We are looking for a crystal among 13 films that contain tellurium whose ionisation energy is 5.655 eV, to within 0.040 eV. Each candidate is calculated with PBEsol in VASP, one after the other.

Below are the values of band gap for all candidates, as obtained in earlier calculations.

\begin{tabular}{lrrr}
\hline
candidate & crystal structure & film & band gap (eV) \\
\hline
MgZnCd3Te5(11-20) & R3m & 6.8 Å & 1.702 \\
Cd3TeSeS(100) & Imm2 & 8.7 Å & 1.176 \\
BiSb3Te4Se2(010) & Cm & 8.4 Å & 0.740 \\
Cd4Te2SeS(11-20) & R3m & 4.4 Å & 1.978 \\
Mg2Zn3Te5(010) & R3m & 4.4 Å & 2.630 \\
Cd5TeS4(11-20) & R3m & 8.4 Å & 1.415 \\
SiTe2(110) & I-42d & 11.1 Å & 0.957 \\
Te8Se(100) & C2 & 14.8 Å & 0.506 \\
Zn3Te2S(10-10) & – & 11 Å, S at the surface & 1.351 \\
Pb3TeSe2(110) & I4/mmm & 12.5 Å & 0.711 \\
GeSn2Te2S(11-20) & P3m1 & 4.2 Å & 0.993 \\
CdHg2Te3(010) & Imm2 & 13.8 Å & 0.563 \\
ZnCdTe2(11-20) & R3m & 8.9 Å & 1.598 \\
\hline
\end{tabular}

A useful guide comes from earlier results for films that contain tellurium: where the band gap is larger, the ionisation energy is mostly higher as well.

The first candidate is Cd4Te2SeS(11-20), and its ionisation energy comes out as 5.591 eV. The result is below the target, which points to a crystal with a larger band gap. Next is Mg2Zn3Te5(010) (2.630 eV), giving 5.639 eV. This is within the tolerance, so this crystal is the one sought.